The aim here is to find the pressure for which SrGeO3 (R32) has a mean nearest-neighbour distance of 1.984 Å, within 0.004 Å, using MACE-MPA-0 calculations in MACE. Runs are limited to 0, 5, 10, 15 and 20 GPa, and no intermediate settings are available.

We begin at 0 GPa, which gives 2.057 Å. Physically, pressure usually brings the atoms closer together. As the value so far is too high, the next run was made with 10 GPa, which yields 2.017 Å.

The last two results define a straight line that meets the target at about 18.2 GPa. At 20 GPa, the nearest setting available, the value is 1.986 Å. This lies within the tolerance, and the search is complete after three runs in total.